What biaxial strain in the (001) plane puts the minimum direct gap of LiI (rock salt) at 6.132 eV? Within 0.007 eV is good enough. We try settings one by one with G0W0@PBE in ABINIT 10.8.3. One thing to know: the crystal structures came from an earlier relaxation with PBEsol. We can't pick any setting we like. We can run at -1.5, -0.75, 0, +0.75 and +1.5 %, and only there.

Let's begin at 0 %. We get 6.099 eV. We're below the target. Which way to move? One run can't say. So we try -1.5 %, and get 6.136 eV. That is within the tolerance. We stop here.